Using VASP at the PBEsol level, we search for the biaxial strain in the (001) plane at which the volume per atom of InAlSb2 (P-4m2) equals 31.38 Å³ within 0.03 Å³. The available runs are restricted to settings of -2.25, -1.5, -0.75 and 0 %.

At 0 %, the first result is 31.83 Å³. The current value is too high. As stretching a crystal usually gives it more volume, the appropriate next setting is −1.5 %, for which the calculation returned 31.37 Å³. This falls within the tolerance, and the search is accordingly concluded. An interpolation between the calculated points places exactly 31.38 Å³ at about −1.467 %.